I ask at which pressure the density of ZrHfSiO6 (P2) reaches 3.54 g/cm³, within 0.01 g/cm³, and answer this with PET-MAD-S 1.6 calculations in UPET. I could only run calculations at 0, 0.5, 1, 1.5 and 2 GPa, so the answer is restricted to these settings.

My first run, at 1 GPa, gives 3.56 g/cm³.

At this point my result was too high. It is known that pressure raises the density, so the next setting I chose was 0.5 GPa, and it yielded 3.54 g/cm³. This is close enough to 3.54 g/cm³ to meet the tolerance, and I stopped there.